Target: a maximum zone-centre phonon frequency without LO shift of 406.26 cm⁻¹, tolerance 10.00 cm⁻¹, among 12 crystals of three elements. The calculations use PET-OMat-S in UPET and treat one candidate at a time. Each candidate already has a calculated volume per atom. The values are these:

\begin{tabular}{lrr}
\hline
candidate & structure & volume per atom (Å³) \\
\hline
Ag3BiTe4 & C2/m & 28.282 \\
LiPSe2 & P4/mmm & 18.181 \\
Al4AuPt & Cccm & 17.099 \\
NiCu2Ru & P4/mmm & 12.232 \\
EuPd2Ge2 & P4/nmm & 19.654 \\
Co3NiSi2 & P2\_1/m & 10.704 \\
Li2NdSm & Heusler & 27.553 \\
KNa2Cl3 & Immm & 26.372 \\
Ta6GeSn & Pm-3 & 18.157 \\
NbTeO & Cmmm & 19.189 \\
TlGeI3 & cubic perovskite & 41.561 \\
Li2AgSn & F-43m & 17.892 \\
\hline
\end{tabular}

Earlier results for crystals of three elements show a trend: as the volume per atom grows, the maximum zone-centre phonon frequency without LO shift mostly falls. This trend steers the choice of the next candidate.

The first candidate is Li2AgSn, with a maximum zone-centre phonon frequency without LO shift of 317.53 cm⁻¹.

The result stays under the target. The next candidate, Co3NiSi2, has a smaller volume per atom (10.704 Å³) and gives 408.54 cm⁻¹.

The result matches the target of 406.26 cm⁻¹ within the tolerance. This is the crystal the search looks for.